The aim is to find the pressure at which the Fermi velocity of Mn2AsBr (P3m1) reaches 1.76 ×10⁵ m/s, within 0.02 ×10⁵ m/s. This is determined with rVV10 calculations in the unnamed code. Runs are available at 0, 1, 2, 3 and 4 GPa and at no intermediate or further settings.

A first run at 4 GPa results in 1.82 ×10⁵ m/s. The first run used a setting at one end of the available range, and the result was too high. Only settings on one side are therefore left, and 3 GPa was run next. It gave 1.76 ×10⁵ m/s. This meets the target within the tolerance. The search stops here, with two runs made in total.